Which pressure brings AlCo (CsCl type) to the desired Fermi velocity

For AlCo (CsCl type), the aim was to find the pressure at which the Fermi velocity reaches 3.082 ×10⁵ m/s, to within 0.008 ×10⁵ m/s. The calculations were made with PBEsol in SIESTA. The calculations can only be carried out at 0, 3, 6 and 9 GPa, so the answer is limited to these settings.

I began at 3 GPa, which gave 2.982 ×10⁵ m/s. This value is too low. As one run does not show which way to go, I tried 0 GPa next, which gave 2.930 ×10⁵ m/s. On a straight line through the two latest runs, the target falls at about 8.8 GPa. The run at 9 GPa, the closest available, gave 3.085 ×10⁵ m/s. With this result the target is met within the tolerance, after three runs.